The biaxial strain in the (001) plane at which the volume per atom of TiSiO4 (Cmmm) reaches 9.413 Å³, within 0.020 Å³, is sought here by calculations with rigid-ion Morse in LAMMPS 22 Jul 2025. The settings considered here are restricted to -0.8, 0, +0.8 and +1.6 %.

The first run, at 0 %, yields 9.369 Å³. It is known that stretching a crystal usually gives it more volume. With the current value too low, the calculation was therefore repeated at +0.8 %, which yielded 9.463 Å³. The search therefore ends without a suitable setting. Although 9.413 Å³ is bracketed by the results for 0 % and +0.8 %, neither is close enough. 0 % comes nearest, giving 9.369 Å³. By linear interpolation, the target would be reached at about +0.37 %.